We sought the biaxial strain in the (001) plane at which the mean nearest-neighbour distance of SiO2 (C2) reached 1.6011 Å to within 0.0005 Å, using BKS calculations in LAMMPS 22 Jul 2025. The available runs covered -1.5, 0, +1.5 and +3 % and no other settings.

Starting at 0 %, we obtained 1.5977 Å. Because stretching a crystal usually moves its atoms apart, and the value so far was too low, we moved to +3 %. It gave 1.6058 Å. A straight line through the last two runs reached the target at about +1.3 %. The nearest available setting was +1.5 %, which gave 1.6011 Å. It was within the tolerance, so the search stopped there.